Of 10 films with (11-20) faces, the aim was to identify one with an electron affinity of 0.650 eV, to within 0.090 eV. The electron affinity was obtained with AM05 in SIESTA 5.4.2, candidate by candidate. The structures used here had previously been relaxed with r2SCAN.

For each candidate, the band gap from earlier calculations is collected in the table below.

```
candidate           crystal structure    film  band gap (eV)
Al2InPN2(11-20)                  P3m1   5.2 Å          0.562
MnZn4Se5(11-20)                   R3m   4.1 Å          1.215
Al4GaAsP4(11-20)                  R3m   7.8 Å          1.282
LaLuO3(11-20)                    P3m1   7.5 Å          3.227
Cd4TeS3(11-20)                   R-3m   3.9 Å          1.271
CdSnPbTe3(11-20)                 P3m1   4.4 Å          0.945
LiNbO3(11-20)                     R3c  10.3 Å          3.109
AlGa4P5(11-20)                    R3m   3.8 Å          1.990
Ca2PI(11-20)                     R-3m  17.2 Å          1.476
Zn2Cd3Se2S3(11-20)                R3m   8.1 Å          1.953
```

For films with (11-20) faces, a larger band gap had mostly coincided with a smaller electron affinity in earlier results, so candidates were selected with this in mind.

The first candidate was Zn2Cd3Se2S3(11-20), whose electron affinity came out as 3.921 eV.

This was too high, so a crystal with a larger band gap was tried next: LiNbO3(11-20), with a band gap of 3.109 eV. It gave 3.660 eV.

The result was too high. A candidate with a larger band gap was therefore chosen, LaLuO3(11-20) at 3.227 eV, and it gave 0.676 eV.

This crystal met the target within the tolerance, which concluded the search after three runs.